We sought to identify which of 12 crystals of space group P3m1 that contain carbon has a density of 3.521 g/cm³, to within 0.300 g/cm³, by calculating the density of one candidate at a time with SevenNet-0 in SevenNet 0.13.0. The mean atomic mass, which is already known for every candidate, is listed below.

```
candidate   mean atomic mass (u)
TiNbCN                     41.70
TaNbCN                     74.97
Si3Sn2C5                   38.17
TaSi2C3                    45.53
Si2SnC3                    35.15
Cr2Mo4CN5                  47.49
TaVC                       81.30
Ti2Si3C5                   24.00
Nb2WCN2                    68.28
NbSi2C3                    30.85
ZrSi5Ge2C4                 35.41
Si7SnC8                    25.71
```

In previous work on crystals of space group P3m1 that contain carbon, crystals with a higher mean atomic mass were found for the most part to have a higher density. This observation informed the order in which candidates were examined.

For the first candidate, TiNbCN, the calculation gave 6.407 g/cm³.

To lower the value, a candidate with a lower mean atomic mass was selected. Ti2Si3C5, with 24.00 u, gave 3.484 g/cm³.

This crystal thus satisfies the target of 3.521 g/cm³ and concludes the search.